## CrMoGe2S2 (P2/m): choosing the biaxial strain in the (001) plane to obtain a given strain normal to the plane

Calculations with UPET 0.3.1, using PET-OMat-S, are employed to determine the biaxial strain in the (001) plane at which the strain normal to the plane of CrMoGe2S2 (P2/m) equals −1.2 % to within 0.3 %. Calculations are, however, available only at -3, -1.5, +1.5 and +3 %, so the answer must be drawn from these settings alone.

We begin at +3 %, which gives −2.8 %. −1.5 % is the setting taken next. The reasoning is straightforward: the value is at present too low, and a crystal that is stretched in a plane usually gets thinner across it. At −1.5 % the calculation gives 1.3 %. Drawing a straight line through the two most recent results, one expects the target at roughly +1.2 %. At +1.5 %, the nearest available setting, the value is −1.3 %. The result lies within the tolerance, so no further runs are needed.